### Screening crystals with the antifluorite structure by density of states near the Fermi level

Which of these 8 crystals with the antifluorite structure has a density of states near the Fermi level of 0.6 states/eV per atom, give or take 0.1 states/eV per atom? We work through them one by one with r2SCAN runs in VASP. All geometries had been relaxed with PBEsol before this step. The mean atomic mass of each candidate is already known:

```
candidate  mean atomic mass (u)
Ti2Co                        52
Ti2Ru                        66
Si2Sn                        58
Ti2Ni                        51
In2Au                       142
Pd2Si                        80
Ga2Au                       112
Zn2Pb                       113
```

For crystals with the antifluorite structure, past results show mean atomic mass and density of states near the Fermi level mostly moving in opposite directions: a higher mean atomic mass, a lower density of states near the Fermi level. That steers the search.

Zn2Pb goes first and gives 0.3 states/eV per atom. Below target. Next is Pd2Si, with a lower mean atomic mass (80 u). Result: 0.6 states/eV per atom. That matches 0.6 states/eV per atom within the tolerance, so this is our crystal.